Which of 12 crystals that contain sulfur has an elastic constant C11 of 72.1 GPa, within 8.0 GPa? Calculations with PBE in Quantum ESPRESSO 7.5, one candidate at a time, can find out. Earlier calculations already give the volume per atom of each candidate, as the table shows.

```
candidate      structure  volume per atom (Å³)
Mg3Se2S             P3m1                 25.60
Sn4Se3S            Pm-3m                 27.07
ZnBeCdS3            P3m1                 20.00
LuS            rock salt                 19.22
Nb4CS2N            P-3m1                 13.73
Y2Te2S             P-6m2                 34.17
MgZn2HgS4           P3m1                 22.51
Li2S        antifluorite                 15.48
GeSnS2            P4/mmm                 22.67
Hf2SN2          P6_3/mmc                 14.46
Zn2CdHgS4           P3m1                 23.23
Ca2Zn2SeS3          P3m1                 26.25
```

For crystals that contain sulfur, earlier calculations suggest that the elastic constant C11 is mostly lower when the volume per atom is larger. The choice of candidates follows that trend.

A calculation for Sn4Se3S opens the search and yields 125.2 GPa.

Above the target, then. Next in line is Y2Te2S, chosen for its larger volume per atom of 34.17 Å³, and it gives 74.8 GPa.

That matches the target of 72.1 GPa, so this crystal is the one sought.